This search asks which of 11 crystals of two elements has a mean nearest-neighbour distance of 2.4962 Å, within 0.0300 Å. We calculate the mean nearest-neighbour distance with BEEF-vdW in VASP, one candidate at a time.

The following table gives the known mean atomic mass for all candidates.

| candidate | structure | mean atomic mass (u) |
|---|---|---|
| Cu2Ir | CdI2 type | 106.44 |
| BeS | P4_2/mnm | 20.54 |
| TiO2 | I4_1/amd | 26.62 |
| CoN | zinc blende | 36.47 |
| V3Cr5 | P4/mmm | 51.60 |
| TaGe | zinc blende | 126.79 |
| Ni3Si | P6_3/mmc | 51.04 |
| Ti3N | P6_322 | 39.40 |
| WTe2 | P6_3/mmc | 146.35 |
| Cu2W | P6/mmm | 103.64 |
| PbTe | CsCl type | 167.40 |

Among crystals of two elements, a higher mean atomic mass mostly goes with a larger mean nearest-neighbour distance, according to earlier results. The search uses this to pick candidates.

For TiO2, the first candidate, the calculation yields 1.9541 Å.

To raise the value, the next candidate is Cu2W, with a higher mean atomic mass of 103.64 u. It gives 2.4945 Å.

That matches the target of 2.4962 Å within the tolerance, and the search ends after two runs.